The task was to find the biaxial strain in the (001) plane that brought the density of ScN (rock salt) to 4.284 g/cm³, within 0.007 g/cm³. Calculations were done with PBEsol in VASP. The search was limited to the settings for which runs were possible, namely 0, +0.75, +1.5 and +2.25 %.

We started at 0 %, which gave 4.377 g/cm³. So far the value had been too high. As stretching a crystal usually lowers its density, the search continued at +0.75 %, where the result was 4.328 g/cm³.

From a straight line through the last two points, the target lay at about +1.42 %. The run at +1.5 %, the nearest setting, gave 4.280 g/cm³. That result lay close enough to the target of 4.284 g/cm³, so no further runs were made.